Aim: the pressure that brings the volume per atom of Pt3Sn (Cu3Au type) to 15.99 Å³, within 0.03 Å³. Method: PBEsol in the unnamed plane-wave code. The protocol allows runs at 0, 2, 4 and 8 GPa and at no other settings.

Run 1 is at 0 GPa. It gives 16.08 Å³. The last run left the value too high. Given that pressure lowers the volume per atom, the next setting should be 4 GPa. With it I get 15.81 Å³.

Drawing a straight line through the last two runs puts the target at roughly 1.3 GPa. I take 2 GPa, the nearest available, and get 15.94 Å³. Between 0 GPa and 2 GPa there is no further setting to try, and the target of 15.99 Å³ falls between their results. Neither is within the tolerance. Closest: 2 GPa, giving 15.94 Å³. Linear estimate for the target: about 1.3 GPa.